The biaxial strain in the (0001) plane at which MgS (P6_3mc) attains a given strain normal to the plane

Which biaxial strain in the (0001) plane brings the strain normal to the plane of MgS (P6_3mc) to 1.6 %, within 0.2 %, was established by successive PET-OMat-S calculations with UPET. Only the settings -2, -1, +1 and +2 % can be examined, as the runs are restricted to these values.

The search begins at -1 %, where the value is 0.8 %. It is known that a crystal that is stretched in a plane usually gets thinner across it. As the result so far was too low, the search continued with -2 %, yielding 1.6 %. With 1.6 % at -2 %, the value agrees with the target of 1.6 %, which completes the search.